This brief seeks the biaxial strain in its plane that brings the electron affinity of PbI2 (single layer) to 3.92 eV within 0.01 eV, using WC in GPAW 26.7.0. Calculations are restricted to -1, -0.5, 0, +0.5 and +1 %, with no values in between.

A first run at 0 % yields 3.88 eV. This is too low, and one run does not show which way to move, so a second run is made at -1 %. It gives 3.79 eV. A linear estimate from the last two runs puts the target near +0.44 %. The closest setting available, +0.5 %, gives 3.92 eV. That meets the target of 3.92 eV within the tolerance, and the search stops after three runs.